Which of 9 crystals of space group P4/mmm that contain oxygen has an elastic constant C44 of 72 GPa, within 2 GPa? To find out, I calculated the elastic constant C44 of the candidates one at a time with MACE-MPA-0 in MACE.

From earlier calculations, the formation energy of every candidate is already known. The values are as follows.

```
candidate   formation energy (eV/atom)
Sr2RuPbO6                       -1.794
SrEuTi2O6                       -3.295
KSn2BiO6                        -1.608
Ba2TaIrO6                       -2.443
TiPbTeO2                        -1.288
La2ScInO6                       -2.925
YScAl2O6                        -3.171
BaSr2Hf3O9                      -3.524
RbHf2GaO6                       -2.808
```

Earlier results for crystals of space group P4/mmm that contain oxygen show that those with a higher formation energy mostly have a lower elastic constant C44. I used this to guide the choice of candidates. The first calculation, for BaSr2Hf3O9, gave 85 GPa. Since this exceeds the target, I turned to a crystal with a higher formation energy, namely YScAl2O6 (-3.171 eV/atom), and obtained 103 GPa. Contrary to the rule of thumb, YScAl2O6 moved the result away from the target. The formation energy clearly does not decide the matter alone, and the search went on. As the value was too high, I moved to Ba2TaIrO6, whose formation energy of -2.443 eV/atom is higher. It gave 72 GPa. That result identifies the crystal I was looking for, and no further candidates were examined.